Aim: find the pressure at which SrO (rock salt) has a band gap of 3.14 eV, within 0.01 eV. Calculations with PBEsol in SIESTA 5.4.2. Available settings for the runs: 0, 3, 6, 9 and 12 GPa. No other values can be run.

First run at 0 GPa: 3.17 eV. The starting setting was the end of the available range, and its value was too high. The search can move in one direction only. Next: 3 GPa, giving 3.14 eV. That meets the target 3.14 eV within tolerance. Search stopped after two runs.